Density of FeTeSe (Pmn2_1) as a function of biaxial strain in the (001) plane

We look for the biaxial strain in the (001) plane that gives FeTeSe (Pmn2_1) a density of 7.405 g/cm³, to within 0.020 g/cm³. Each run is a PBE calculation in GPAW 26.7.0. We may pick from -1, 0, +1 and +2 %. No other setting can be run.

Run one is at 0 %. It yields 7.659 g/cm³.
Here the result is too high. It is known that stretching a crystal usually lowers its density. Following this, we try +2 %. It yields 7.408 g/cm³.
Close enough. The target of 7.405 g/cm³ is reached, and the search ends after two runs.